# A search over the biaxial strain in the (0001) plane for a target strain normal to the plane of GaInS2 (P-3m1)

Calculations with PBE+D3(BJ) in VASP are used to find a biaxial strain in the (0001) plane for GaInS2 (P-3m1). At that setting, the strain normal to the plane should equal 0.86 % within 0.09 %. Runs are possible at -1.5, -0.75, +0.75 and +1.5 %, and at no other setting.

The first run, at −0.75 %, gives 0.45 %. So far the result is too low. It is known that a crystal that is stretched in a plane usually gets thinner across it. The search therefore moves to −1.5 %. The value there is 0.86 %. This is within the tolerance. No further run is needed.